We want to find the strain along [1-100] under uniaxial stress at which ZrHfSe2S2 (P-3m1) has a density of 5.693 g/cm³, give or take 0.008 g/cm³. To find it, we run MACE-MPA-0+D3(BJ) in MACE 0.3.16. The set of possible runs is limited to 0, +1, +2 and +3 %.

At +1 %, the first calculation comes out at 5.758 g/cm³.

The value so far is too high. We know that stretching a crystal usually lowers its density, so the next setting should lie on the side that corrects this. That points to +2 %, which gives 5.718 g/cm³.

A straight line through the last two results hits the target at roughly +2.6 %. The nearest setting to that is +3 %, which gives 5.678 g/cm³.

The search stops with no setting found. The two neighbours +2 % and +3 % bracket the target, 5.693 g/cm³, but both results are outside the tolerance. We report +3 % as the closest, at 5.678 g/cm³, and note that a straight line between the two results reaches the target at about +2.6 %.